**Screening of crystals that contain gallium for minimum optical phonon frequency**

The objective is to find, among 8 crystals that contain gallium, a crystal whose minimum optical phonon frequency is 91.02 cm⁻¹ within 3.00 cm⁻¹. Each candidate is calculated separately with PET-OMat-S in UPET.

Values of the bulk modulus from earlier calculations are available for all candidates and are tabulated below.

| candidate | bulk modulus (GPa) |
|---|---|
| GaIn5As6 (Cm) | 50 |
| CaGaCuP2 (I-4m2) | 63 |
| AlGa2N3 (Imm2) | 175 |
| Li2La2GaSi2 (Cmc2_1) | 56 |
| Sr2Al5Ga3 (P2) | 52 |
| TiGa2Ag (P4/mmm) | 103 |
| Ga4In2As3P3 (P3m1) | 60 |
| Ga2InBi2P (P3m1) | 38 |

Previous results for crystals that contain gallium suggest that a higher bulk modulus is mostly accompanied by a higher minimum optical phonon frequency. The next candidate is chosen on this basis. For Sr2Al5Ga3, the first candidate, the calculated minimum optical phonon frequency is 52.17 cm⁻¹. With the result too low, a candidate with a higher bulk modulus is selected, namely TiGa2Ag at 103 GPa. It yields 106.20 cm⁻¹. To lower the result, the next crystal has a lower bulk modulus: CaGaCuP2, at 63 GPa. Its calculation gives 92.81 cm⁻¹. This is the crystal that was sought, and the search ends.